Calculations with PBEsol, performed in Quantum ESPRESSO 7.5, were used to establish at which biaxial strain in the (11-20) plane the Debye temperature of GaAlN2 (R-3m) came to 828.15 K within a tolerance of 4.00 K. Only the settings -1, 0, +1 and +2 % were accessible to the calculations.

At −1 %, the initial calculation yielded 902.20 K. Because the opening run sat at an extreme of the range and its result exceeded the target, the search continued from the one side left open. Setting +1 % was tried next and yielded 852.86 K.

A linear estimate put the target at approximately +2.0 %. The closest setting that could be used was +2 %, where the result was 825.39 K. As this was within the tolerance, the search stopped at that point.